The question considered here is which share of Ag replaced by Pd gives CoAg (R-3m) a density of 10.031 g/cm³, to within 0.040 g/cm³. It is answered with EAM calculations carried out in LAMMPS 22 Jul 2025. The set of settings at which calculations were possible is limited to 0, 25, 50, 75 and 100 %.

The starting point is 25 %, for which the calculation returns 9.876 g/cm³.

This falls below the target. A second calculation, at 50 %, is needed to determine the direction of change, and it gives 10.053 g/cm³. The target is thus reached within the tolerance, and the search ends here.